## The maximum zone-centre phonon frequency without LO shift of crystals that contain nickel: selecting a candidate with a desired value

Which of 11 crystals that contain nickel has a maximum zone-centre phonon frequency without LO shift of 239 cm⁻¹, to within 9 cm⁻¹? To answer this, the maximum zone-centre phonon frequency without LO shift is calculated with MACE-MPA-0 in MACE for one candidate at a time.

Known values of the mean atomic mass for all candidates are collected in the table below.

```
candidate            mean atomic mass (u)
Nb3Co2Ni2Si5 (Pmm2)                    55
In4Ni3Pt (R3)                         104
MnNiF6 (R-3)                           28
Ti4Ni3IrSi4 (Pm)                       56
Co2NiGe (Heusler)                      62
In3Ni2 (P-3m1)                         92
MnAlNiSi (F-43m)                       42
VNi3Si4 (Pm)                           42
Ni6Sn2P (P-62m)                        69
Fe3Co2Ni (P2/m)                        57
MnCoNi9Pt (P4mm)                       70
```

For crystals that contain nickel, earlier results suggest that a higher mean atomic mass usually accompanies a lower maximum zone-centre phonon frequency without LO shift, and the candidates are chosen with this in mind.

Ni6Sn2P is calculated first and gives 414 cm⁻¹. To lower the result, the search moves to a higher mean atomic mass, selecting In4Ni3Pt (104 u). The value obtained is 184 cm⁻¹. Drawing a straight line through the two most recent results, the target corresponds to a mean atomic mass of approximately 96 u. The closest remaining candidate is In3Ni2, at 92 u, which gives 191 cm⁻¹. The result lies below the target. A candidate with a lower mean atomic mass is therefore selected, namely MnCoNi9Pt, at 70 u, and its calculation yields 254 cm⁻¹. On the basis of the results obtained so far and the criterion that guided the search, the desired crystal would be expected to have a mean atomic mass between 70 u and 92 u. None of the remaining candidates falls within this interval, and the search therefore ends without a match. The closest result was that of MnCoNi9Pt, at 254 cm⁻¹.